I looked for the biaxial strain in the (0001) plane at which the mean nearest-neighbour distance of WMoSe2S2 (P-6m2) reaches 2.4412 Å, within 0.0020 Å, by calculating it with PET-OMAD-S+D3(BJ) in UPET. Only -4.5, -3, -1.5 and 0 % can be used as settings.

I started at -3 %, which gives 2.4275 Å.
At this point the result was too low. It is known that stretching a crystal usually moves its atoms apart, so the next run used -1.5 % and gave 2.4357 Å.
Drawing a straight line through the two most recent results puts the target at roughly -0.5 %. The nearest setting I can use is 0 %. It gives 2.4449 Å.
I could not find a setting within the tolerance. The target of 2.4412 Å falls between the results for the adjacent settings -1.5 % and 0 %. The nearest result is that of 0 %, 2.4449 Å. Linear interpolation between the two gives an estimate of about -0.6 % for the target.